To find which of 15 films that contain tellurium came to an ionisation energy of 5.489 eV, within 0.040 eV, candidates were calculated singly in GPAW with WC. Before these calculations, all structures had been relaxed with r2SCAN.

The band gap of each candidate, known from earlier calculations, was as follows.

\begin{tabular}{lrrr}
\hline
candidate & crystal structure & film & band gap (eV) \\
\hline
Sn3Te2Se(11-20) & P-3m1 & 8.7 Å & 0.684 \\
TiRuTe(110) & half-Heusler & 8.6 Å & 0.265 \\
MgZn2Te3(100) & Imm2 & 4.4 Å & 2.771 \\
Ca2TeSe(11-20) & R3m & 9.5 Å & 2.398 \\
Ge2BiSbTe5(010) & Cm & 9.1 Å & 0.161 \\
HgZnTe2(11-20) & R3m & 6.7 Å & 1.137 \\
MgHgTeSe(11-20) & R3m & 8.9 Å & 1.469 \\
Pb4Te3S(100) & C2/m & 21.8 Å & 0.711 \\
GeSnTeSe(11-20) & R3m & 8.4 Å & 0.742 \\
Cd2TeSe(100) & P4/nmm & 8.3 Å & 0.981 \\
Cd3TeSeS(100) & Imm2 & 8.7 Å & 1.137 \\
ZnCdTeSe(11-20) & R3m & 4.3 Å & 2.078 \\
MgHg2Te3(100) & I-4m2 & 6.9 Å & 1.072 \\
AgInTe2(110) & I-42d & 4.5 Å & 1.657 \\
CdSiTeC(11-20) & R3m & 7.8 Å & 0.710 \\
\hline
\end{tabular}

Earlier results for films that contain tellurium showed that those with a larger band gap mostly had a higher ionisation energy, and this guided the choice of candidates.

1. The search began with Ge2BiSbTe5(010), which gave 4.524 eV.
2. Since the value fell short of the target, the next candidate was AgInTe2(110), with a larger band gap of 1.657 eV. Its result was 5.495 eV.

This crystal matched the target of 5.489 eV, and the search was ended after two runs.